The question here is which share of Sn replaced by Nb brings the volume per atom of SnS2 (CdI2 type) to 21.88 Å³, within 0.20 Å³. I ran r2SCAN+D3(BJ) in the unnamed code to find it. The available runs cover 0, 25, 50, 75 and 100 % and nothing in between.

The run at 100 % comes out at 19.33 Å³.

My first run used a setting at one end of the available range, and the value came out too low. That left only the settings on one side. I ran 50 % next, and it gave 21.79 Å³.

This lies close enough to the target of 21.88 Å³, and I stopped after two runs.